Among 15 crystals that contain tantalum, I looked for one with a mean nearest-neighbour distance of 2.65 Å (within 0.03 Å), calculating the candidates one after another with PW91 in Quantum ESPRESSO.

The mean atomic mass is already known for every candidate and is listed below.

```json
[
  {"candidate": "Ti3TaSi4 (Pmmm)", "mean atomic mass (u)": 54.61},
  {"candidate": "ZrTaC2 (P4/mmm)", "mean atomic mass (u)": 74.05},
  {"candidate": "TaAgO3 (cubic perovskite)", "mean atomic mass (u)": 67.36},
  {"candidate": "TaWMo (P3m1)", "mean atomic mass (u)": 153.58},
  {"candidate": "Ta3Si (Pm-3n)", "mean atomic mass (u)": 142.73},
  {"candidate": "LiTaO3 (cubic perovskite)", "mean atomic mass (u)": 47.18},
  {"candidate": "TaN (rock salt)", "mean atomic mass (u)": 97.48},
  {"candidate": "TaW2Mo (P4/mmm)", "mean atomic mass (u)": 161.15},
  {"candidate": "TaB2 (P6/mmm)", "mean atomic mass (u)": 67.52},
  {"candidate": "Ta3Al5 (Pmmm)", "mean atomic mass (u)": 84.72},
  {"candidate": "TaW (R-3m)", "mean atomic mass (u)": 182.39},
  {"candidate": "TaAs (P-62m)", "mean atomic mass (u)": 127.94},
  {"candidate": "TaP (WC type)", "mean atomic mass (u)": 105.96},
  {"candidate": "TaN (WC type)", "mean atomic mass (u)": 97.48},
  {"candidate": "TiTaSi2 (Pmmm)", "mean atomic mass (u)": 71.25}
]
```

For crystals that contain tantalum, earlier results show that the mean nearest-neighbour distance is mostly larger where the mean atomic mass is higher, so the search follows that trend.

1. Starting with Ti3TaSi4, the calculation gives 2.60 Å.
2. As the result lies below the target, the search continues with TaAgO3, where the mean atomic mass is higher at 67.36 u, and obtains 2.16 Å.
3. This is a step away from the target for TaAgO3, which the rule of thumb did not predict, so the mean atomic mass is not the whole story. The search continues with the remaining candidates. Being too low, this calls for a candidate with a mean atomic mass that is higher. Ta3Si, at 142.73 u, gives 2.64 Å.

Since this meets the target value 2.65 Å, the search is finished.